Looking through films with (110) faces for the target ionisation energy

Task: among 14 films with (110) faces, locate one whose ionisation energy lies within 0.09 eV of 3.91 eV. Each candidate gets its own r2SCAN calculation in VASP 6.6.1. The structures come from an earlier relaxation with PBEsol, a different method from the one used here. For each candidate, the band gap is already known from earlier calculations. The table collects these values.

\begin{tabular}{lrrr}
\hline
candidate & crystal structure & film & band gap (eV) \\
\hline
Pb2SeS(110) & P4/mmm & 6.0 Å & 1.78 \\
BaAlAgH6(110) & F-43m & 10.8 Å & 1.01 \\
ZrHfO4(110) & I4\_1/a & 7.1 Å & 4.06 \\
SnSeS(110) & I4\_1md & 5.3 Å & 1.07 \\
Al5Ga2N7(110) & – & 11 Å, Ga at the surface & 2.88 \\
GeSn(110) & zinc blende & 6.5 Å, H-capped & 1.25 \\
GaP(110) & zinc blende & 11.5 Å & 1.38 \\
MgSiAs2(110) & I-42d & 6.3 Å & 0.57 \\
LaSb(110) & rock salt & 4.6 Å & 1.05 \\
GaSb(110) & zinc blende & 13.0 Å & 0.65 \\
Mg2Sn(110) & antifluorite & 14.3 Å & 0.40 \\
AlAs(110) & zinc blende & 14.1 Å & 1.14 \\
SiO2(110) & C222\_1 & 4.4 Å & 6.36 \\
KCl(110) & – & 9 Å, K at the surface & 5.22 \\
\hline
\end{tabular}

For films with (110) faces, earlier results link a larger band gap to a higher ionisation energy in most cases. That guides which candidate comes next.

First candidate: GeSn(110). Its ionisation energy comes out at 4.75 eV. Too high. We pick Mg2Sn(110) with a smaller band gap of 0.40 eV and obtain 3.86 eV. The result meets the target of 3.91 eV, so this crystal is the answer.